On finding a specified band gap among crystals of space group Cm that contain nitrogen

The question is which of 8 crystals of space group Cm that contain nitrogen has a band gap of 2.75 eV, within 0.10 eV. The band gap is calculated for one candidate at a time with PBE in VASP.

Earlier calculations provide the volume per atom for all candidates. These values are collected below.

```
candidate   volume per atom (Å³)
Al8N7                      11.30
Ga3AlN4                    11.47
Si5N                       16.69
Al6N                       15.51
Al2BN3                      9.71
Al8N5                      12.86
Al3B2N5                    12.41
Sc3Al13N16                 11.33
```

Earlier results for crystals of space group Cm that contain nitrogen show that those with a larger volume per atom mostly have a smaller band gap. This guides the choice of the next candidate.

Starting with Al8N5, one obtains 0.00 eV. The result falls short of the target. The next candidate is therefore Al2BN3, whose volume per atom is smaller at 9.71 Å³. Its result is 2.84 eV. The crystal sought has thereby been found, after two runs in total.